## A crystal with a chosen formation energy among crystals that contain phosphorus

Among 9 crystals that contain phosphorus, the task is to find one with a formation energy of -0.489 eV/atom, within 0.010 eV/atom. Candidates were run with PET-MAD-S 1.6+D3(BJ) in UPET, one by one.

Earlier calculations give the following values of mean nearest-neighbour distance for the candidates.

```
candidate           mean nearest-neighbour distance (Å)
Ga6SbAsP4 (Pm)                                   2.3746
Ga6In6Sb9AsP2 (P1)                               2.5580
Ga6Sb2As3P (Pmm2)                                2.4785
AlGa2P3 (I-4m2)                                  2.3513
In4SbAs2P (Cm)                                   2.6068
Ga2PN (P3m1)                                     2.0740
In3AuP2Te2 (P-4m2)                               2.6221
Al2BP2N (P3m1)                                   1.9493
In5AsP4 (R3m)                                    2.5502
```

Within crystals that contain phosphorus, the mean nearest-neighbour distance and the formation energy have mostly risen together in earlier results: a larger mean nearest-neighbour distance, a higher formation energy. That helps decide where to look.

Starting with In3AuP2Te2, the calculated formation energy is -0.289 eV/atom. The result lies above the target. We therefore moved to a smaller mean nearest-neighbour distance and tried Ga6SbAsP4 (2.3746 Å), which gives -0.416 eV/atom. Too high, so we looked for a smaller mean nearest-neighbour distance. The choice is AlGa2P3, whose mean nearest-neighbour distance is 2.3513 Å, and the result is -0.585 eV/atom. After three runs, the search stops without a match. Going by the results so far and the rule that guided the search, the crystal we want should have a mean nearest-neighbour distance between 2.3513 Å and 2.3746 Å, but none of the candidates not yet computed falls in that range. The closest result came from Ga6SbAsP4, at -0.416 eV/atom.